**Searching crystals of space group P4/mmm for a target formation energy**

Target: a formation energy of −2.00 eV/atom ± 0.10 eV/atom, among 14 crystals of space group P4/mmm. Each formation energy is calculated individually with PBEsol in VASP.

Previous calculations provide the mean nearest-neighbour distance of every candidate, as listed below.

| candidate | mean nearest-neighbour distance (Å) |
|---|---|
| LaPbBi2 | 3.4352 |
| BaCaCr2O6 | 2.0414 |
| LaPb2Bi | 3.4039 |
| Cs2SrV4O12 | 1.8919 |
| Fe3Co | 2.4249 |
| Ce2AlBiO6 | 2.1093 |
| Na2NbSbO6 | 2.1268 |
| Nd2FeIrO6 | 2.0749 |
| Sr2MnSnO6 | 2.0775 |
| NiPt2Os | 2.6748 |
| ZnFeO2 | 2.1139 |
| LiAgSe | 2.5138 |
| Al2CoRu | 2.5055 |
| K2AlF5 | 2.0553 |

For crystals of space group P4/mmm, earlier results link a larger mean nearest-neighbour distance to a higher formation energy in most cases. This trend guides which candidate is tried next. Starting with LaPbBi2, we obtain a formation energy of −0.58 eV/atom. Since the value is too high, we choose NiPt2Os, whose mean nearest-neighbour distance is smaller at 2.6748 Å. The result is 0.16 eV/atom. This runs against the rule of thumb. The result for NiPt2Os lies further from the target, so the mean nearest-neighbour distance does not tell the whole story. Since the value is too high, we choose Cs2SrV4O12, whose mean nearest-neighbour distance is smaller at 1.8919 Å. The result is −2.56 eV/atom. A straight line through the last two results puts the target at a mean nearest-neighbour distance of about 2.0531 Å. Of the remaining candidates, K2AlF5 comes nearest (2.0553 Å) and gives −3.27 eV/atom. K2AlF5 goes against the rule of thumb: its result is further from the target, so other factors besides the mean nearest-neighbour distance matter. Since the value is too low, we choose LiAgSe, whose mean nearest-neighbour distance is larger at 2.5138 Å. The result is −0.39 eV/atom. The last two results, on a straight line, reach the target at a mean nearest-neighbour distance of about 2.2575 Å. We take Na2NbSbO6 (2.1268 Å), the nearest remaining, and get −2.10 eV/atom. With this result, the sought crystal is found and the search is complete.